Which of the crystals of three elements has the wanted volume per atom

Among 9 crystals of three elements, one with a volume per atom of 38.1 Å³, within 1.0 Å³, is sought. Calculations with PET-MAD-S 1.6 in UPET 0.3.1 are run one candidate at a time.

The mean atomic mass is known for all candidates. It is listed below.

\begin{tabular}{lrr}
\hline
candidate & structure & mean atomic mass (u) \\
\hline
Hf3Si3P8 & Imm2 & 62.0 \\
CsNaSe & P4/nmm & 78.3 \\
AlWO4 & C2/m & 45.8 \\
W2S3O3 & Fmmm & 64.0 \\
Mn2FeNi & P4/mmm & 56.1 \\
Au2SnS3 & Imm2 & 101.5 \\
ZnBeS2 & R3m & 34.6 \\
Rb2CdI4 & I4/mmm & 113.0 \\
GeSn5N8 & R-3m & 55.6 \\
\hline
\end{tabular}

Among crystals of three elements, a higher mean atomic mass mostly goes with a larger volume per atom. This follows from earlier results and guides the search.

ZnBeS2 is the first candidate. It gives 17.0 Å³. Since the value is too low, we move to a higher mean atomic mass. The candidate is CsNaSe (78.3 u), which gives 38.4 Å³. This crystal is the one we looked for. The search ends here.